Goal: find, among 10 crystals that contain copper, a crystal whose formation energy is 0.22 eV/atom within 0.02 eV/atom. Calculations use RPBE in GPAW 26.7.0, one candidate at a time.

Previous calculations give these mean nearest-neighbour distances for the candidates.

```json
[
  {"candidate": "CuIr (CsCl type)", "mean nearest-neighbour distance (Å)": 2.600},
  {"candidate": "CuAgAu2Sn2 (Cmcm)", "mean nearest-neighbour distance (Å)": 2.794},
  {"candidate": "AlCuIr (half-Heusler)", "mean nearest-neighbour distance (Å)": 2.487},
  {"candidate": "AlCuRu (half-Heusler)", "mean nearest-neighbour distance (Å)": 2.479},
  {"candidate": "Al2Cu (P4/mmm)", "mean nearest-neighbour distance (Å)": 2.538},
  {"candidate": "Co2Cu (P4/mmm)", "mean nearest-neighbour distance (Å)": 2.412},
  {"candidate": "CuIr (R-3m)", "mean nearest-neighbour distance (Å)": 2.675},
  {"candidate": "Cu2SnBi (P-6m2)", "mean nearest-neighbour distance (Å)": 2.688},
  {"candidate": "NaZn2CuH6 (Fm-3m)", "mean nearest-neighbour distance (Å)": 1.978},
  {"candidate": "Cu2AgSn (P-6m2)", "mean nearest-neighbour distance (Å)": 2.608}
]
```

Previous data on crystals that contain copper link a larger mean nearest-neighbour distance to a lower formation energy in most cases, and that steers which candidate comes next.

First candidate: Al2Cu, with a formation energy of -0.02 eV/atom. Since this falls short, a candidate with a smaller mean nearest-neighbour distance is chosen: Co2Cu (2.412 Å), which returns 0.74 eV/atom. A linear estimate from the last two results places the target near a mean nearest-neighbour distance of 2.498 Å. The closest remaining candidate is AlCuIr (2.487 Å), which gives 0.04 eV/atom. The two most recent results, joined by a straight line, point to a mean nearest-neighbour distance of roughly 2.468 Å. AlCuRu, with 2.479 Å, is the nearest remaining candidate, and its calculation gave 0.21 eV/atom. Found it. This crystal meets the tolerance after four runs.